Adjusting biaxial strain in the (001) plane to reach a target volume per atom for Pt (fcc)

The aim here is to find the biaxial strain in the (001) plane for which Pt (fcc) has a volume per atom of 15.113 Å³, to within 0.007 Å³. Calculations were carried out with LAMMPS at the EAM level. Runs are available at -3, -1.5, 0, +1.5 and +3 % and at no other settings.

Starting at 0 %, we obtain 15.059 Å³. Because stretching a crystal usually gives it more volume, a result that is too low points towards +1.5 %. The calculation at that setting gives 15.095 Å³. The previous step fell short of the target while moving the right way. The next setting, +3 %, gives 15.113 Å³. With the target of 15.113 Å³ now matched within the tolerance, the search ends after three runs.